## Finding the biaxial strain in the (010) plane that gives Bi2O3 (P2_1/c) the wanted volume per atom

At which biaxial strain in the (010) plane does the volume per atom of Bi2O3 (P2_1/c) reach 16.338 Å³, within 0.040 Å³? We answered this with calculations using r2SCAN in VASP. The available runs are restricted to -3, -1.5, 0, +1.5 and +3 %, and intermediate settings were not computed.

The first run, at 0 %, gives 16.625 Å³. It is known that stretching a crystal usually gives it more volume. As the value so far is too high, the search turned to -1.5 %, where the result was 16.410 Å³. That step went the right way but not far enough, so we moved further to -3 %, which gives 16.216 Å³. Since the target of 16.338 Å³ lies between the results for -3 % and -1.5 %, which are neighbours among the available settings, and neither is within the tolerance, the search finds no suitable setting. The best is -1.5 % with 16.410 Å³. A straight line through both results meets the target near -2.1 %.

A complete list of these runs, in the order in which they were made, is given in the table that follows.

| strain (%) | volume per atom (Å³) |
|---|---|
| 0 | 16.625 |
| -1.5 | 16.410 |
| -3 | 16.216 |